The question is which of 14 crystals of space group P3m1 has a minimum direct gap equal to 1.05 eV to within 0.09 eV. Candidates are calculated one after another with TPSS, using VASP. Prior to these calculations, all structures were relaxed with PBEsol. For guidance, the previously known mean atomic mass of each candidate is listed.

| candidate | mean atomic mass (u) |
|---|---|
| Al5GaP6 | 32.54 |
| Cd3TeSe2 | 103.80 |
| LiSbSe2 | 71.66 |
| AlGa7N8 | 39.19 |
| MgCd5Te6 | 112.66 |
| Al5GaN6 | 24.06 |
| Si4SnC5 | 29.11 |
| Al5GaAs6 | 54.51 |
| ScGaN2 | 35.67 |
| AlGa7Sb8 | 93.07 |
| GaInN2 | 53.14 |
| Cd2SeS | 83.96 |
| AlGa2In3N6 | 49.58 |
| Zn8Se3S5 | 57.52 |

In earlier results for crystals of space group P3m1, crystals with a higher mean atomic mass mostly had a smaller minimum direct gap, and this is used to direct the search. The search begins with AlGa7Sb8, which gives 0.19 eV. The value is too low. LiSbSe2, with its lower mean atomic mass of 71.66 u, is calculated next and yields 0.46 eV. Assuming a linear relation between the last two points gives 24.88 u. The remaining candidate closest to this in mean atomic mass is Al5GaN6 (24.06 u). Its value is 3.43 eV. The two most recent results, on a straight line, reach the target at a mean atomic mass of approximately 62.20 u. Calculated next: Zn8Se3S5 (57.52 u), with 1.69 eV. The search ends here without a candidate. According to the rule that guided it and the values computed so far, the wanted crystal would have a mean atomic mass from 57.52 u to 71.66 u, and none of the candidates not yet computed lies in that interval. Of the crystals computed, LiSbSe2 came closest, at 0.46 eV.